Suppose we need the maximum zone-centre phonon frequency without LO shift of InHF2 (P4/mmm) to be 1734.2 cm⁻¹, within 0.8 cm⁻¹. We find the biaxial strain in the (001) plane that achieves this by calculating with PBE in VASP 6.6.1 at one setting after another. Only a fixed set of settings is available for the runs, namely -1.5, 0, +1.5 and +3 %.

Our first calculation is at +1.5 %. The result is 1747.1 cm⁻¹. We are above the target. To learn which way to go, we need a second run, and at -1.5 % it gives 1734.3 cm⁻¹. This result meets the target within the tolerance, so we stopped the search at this point.